This exercise finds the biaxial strain in the (001) plane giving Sr2TiNbO6 (P4/mmm) a density of 5.087 g/cm³, within 0.020 g/cm³. All runs are r2SCAN calculations in the unnamed plane-wave code. The choice of settings is limited to 0, +1.5, +3 and +4.5 %.

Starting at 0 % gives 5.438 g/cm³. So far the result is too high. We know that stretching a crystal usually lowers its density. This points to +3 % as the next setting, which gives 5.204 g/cm³. From the last two runs, a linear estimate gives roughly +4.5 %. The nearest setting is +4.5 %, with a result of 5.091 g/cm³. The result lies within the tolerance, and the target of 5.087 g/cm³ is met after three runs.